Matching a target product of resistivity and mean free path of LuAuGe (P6_3mc) through adjustment of the pressure

The aim is to determine the pressure at which the product of resistivity and mean free path of LuAuGe (P6_3mc) reaches 74.609 ×10⁻¹⁶ Ω m² to within 2.000 ×10⁻¹⁶ Ω m². The question is addressed through calculations with PBEsol in the unnamed plane-wave code. Runs were possible at 0, 4, 8 and 12 GPa only, and the discussion below is confined to these settings.

At 0 GPa, the initial calculation yields a value of 79.909 ×10⁻¹⁶ Ω m². With the initial run placed at the end of the range and its result lying above the target, every remaining candidate setting lies on a single side. Of these, 4 GPa is taken next, and it gives 70.101 ×10⁻¹⁶ Ω m². The results for the adjacent settings 0 GPa and 4 GPa bracket the target of 74.609 ×10⁻¹⁶ Ω m², and no setting lies between them. Since neither result is within the tolerance, the search concludes without success. The best available setting is 4 GPa, which gives 70.101 ×10⁻¹⁶ Ω m², while linear interpolation places the target at about 2.2 GPa.